Biaxial strain in its plane needed for a chosen ionisation energy in WTe2 (single layer)

The aim here is to find the biaxial strain in its plane at which WTe2 (single layer) has an ionisation energy of 4.907 eV, give or take 0.006 eV. Each run uses WC in SIESTA 5.4.2. Runs can be done only at 0, +1, +2 and +3 %, and at no other settings.

At 0 %, the first result is 4.830 eV.

Run one used an extreme setting, and its value was too low. That leaves settings on one side only, and +1 % comes next, giving 4.867 eV.

Drawing a straight line through the last two results puts the target near +2.1 %. We run the nearest available setting, +2 %, and get 4.907 eV.

That is within tolerance of the target, so the search stops here after three runs.